## Searching crystals that contain barium for a chosen refractive index

Among 10 crystals that contain barium, we search for one whose refractive index equals 2.36 to within 0.01. Each candidate is calculated in turn with PBEsol in the unnamed plane-wave code. For each candidate, the table below lists the band gap obtained in earlier calculations.

```
candidate         structure  band gap (eV)
Ba2ZrTiO6             Fm-3m          2.387
BaSrHf2O6               R3m          3.659
BaTiO3                 P4mm          1.849
BaSO4                  Cmcm          5.695
Ba2HfTiO6             Fm-3m          2.487
BaSrZr2O6               R3m          3.302
BaTiO3                 Amm2          2.146
BaZrO3     cubic perovskite          3.174
Ba2TiSnO6             Fm-3m          3.024
BaTiO3                  R3m          2.317
```

Among crystals that contain barium, a larger band gap has mostly gone together with a lower refractive index in earlier results, and the search makes use of this.

We begin with BaTiO3 (P4mm), for which the calculation gives 2.49.

Being above the target, this result leads us to Ba2HfTiO6, which has a larger band gap of 2.487 eV. The calculation returns 2.36.

Since this result falls within the tolerance, this is the crystal that was sought, found after two runs.